Identification of a crystal with a given effective electron mass from among crystals of space group P4/mmm that contain oxygen

Among 9 crystals of space group P4/mmm that contain oxygen, one is sought whose effective electron mass equals 0.48 mₑ within 0.01 mₑ. The candidates are calculated one after the other with PBEsol in VASP 6.6.1. The geometries used here come from a relaxation carried out beforehand with r2SCAN.

For each candidate, the minimum direct gap has already been calculated. The values are as follows.

```
candidate	minimum direct gap (eV)
La2YAl3O9	3.459
Ba2HfPbO6	0.787
MgHfAl2O6	2.960
Ba4CaSn5O15	1.482
CaHfAl2O6	2.832
SrHfAl2O6	2.705
HfAl2SnO6	2.168
HfAl2PbO6	2.982
Ba4Sn5PbO15	1.404
```

Among crystals of space group P4/mmm that contain oxygen, a larger minimum direct gap has in earlier results mostly gone with a larger effective electron mass, and the search is guided accordingly. The search begins with Ba4CaSn5O15. Its effective electron mass is calculated to be 0.17 mₑ. The value is too low. Taking MgHfAl2O6 next, whose minimum direct gap is 2.960 eV and thus larger, gives 0.35 mₑ. The result lies below the target. The next choice is therefore La2YAl3O9, whose minimum direct gap of 3.459 eV is larger. Its result is 0.51 mₑ. Since the value is too high, a candidate with a smaller minimum direct gap is chosen, namely HfAl2PbO6 (2.982 eV). The calculation gives 0.48 mₑ. The search is thus complete: this crystal meets the requirement within the tolerance.